Calculations with r2SCAN in GPAW were made, one candidate at a time, to find which of 9 crystals of four elements reached a minimum direct gap of 2.491 eV, within 0.070 eV. Values of the formation energy for all candidates came from earlier calculations and are shown below.

| candidate | formation energy (eV/atom) |
|---|---|
| AlCuPt2F12 (P-1) | -2.068 |
| MgZn4CdO6 (Cm) | -1.723 |
| Ba3HfTi2O9 (P4/mmm) | -3.444 |
| AlGaIn2Sb4 (P-4m2) | -0.242 |
| HfCd2SnO6 (C2/m) | -2.187 |
| Sr3ZrTi2O9 (P4/mmm) | -3.457 |
| Nb2VPO10 (Pm) | -2.389 |
| Zn2PHSe5 (P-1) | -0.351 |
| CaSn2PbO6 (Pmm2) | -1.964 |

For crystals of four elements, a higher formation energy had mostly coincided with a smaller minimum direct gap in earlier results, so candidates were selected with this in mind.

For the first candidate, AlGaIn2Sb4, the calculation gave a minimum direct gap of 0.498 eV.

The value fell short of the target, and Nb2VPO10, whose formation energy of -2.389 eV/atom was lower, was calculated next. It gave 1.340 eV.

The result was too low. A candidate with a lower formation energy was therefore chosen, Sr3ZrTi2O9 at -3.457 eV/atom, and it gave 2.538 eV.

This crystal therefore matched the target of 2.491 eV, and the search was complete after three runs.